# Matching a target density within a set of crystals that contain germanium

The search covers 9 crystals that contain germanium. Target: a density of 5.4 g/cm³, within 0.1 g/cm³. Each run is one SevenNet-l3i5 calculation in SevenNet for one candidate.

Known in advance: the mean atomic mass of each candidate. Here it is:

| candidate | structure | mean atomic mass (u) |
|---|---|---|
| ZnCu2GeTe4 | I-4 | 96.9 |
| Si6Ge5C | P1 | 45.3 |
| W2SiGeO8 | I-4 | 49.7 |
| HfSi2Ge2C | P3m1 | 65.3 |
| SrMgGe | half-Heusler | 61.5 |
| GeO2 | P6_222 | 34.9 |
| ZnGeSeC | I2_12_12_1 | 57.2 |
| Ti4GeSnO12 | C222 | 31.9 |
| ZnGeN2 | R3m | 41.5 |

In crystals that contain germanium, mean atomic mass and density mostly rise together: a higher mean atomic mass goes with a higher density. Earlier results show this, and we use it here.

First candidate: Si6Ge5C. Result: 3.6 g/cm³. This is too low. So the next crystal should have a higher mean atomic mass. We take HfSi2Ge2C, with mean atomic mass 65.3 u. It gives 6.4 g/cm³. From a straight line through the two most recent points, a mean atomic mass of about 58.2 u is expected to meet the target. Among those left, ZnGeSeC (57.2 u) is nearest, and its result is 5.4 g/cm³. This meets the target. ZnGeSeC gives 5.4 g/cm³. The search took three runs.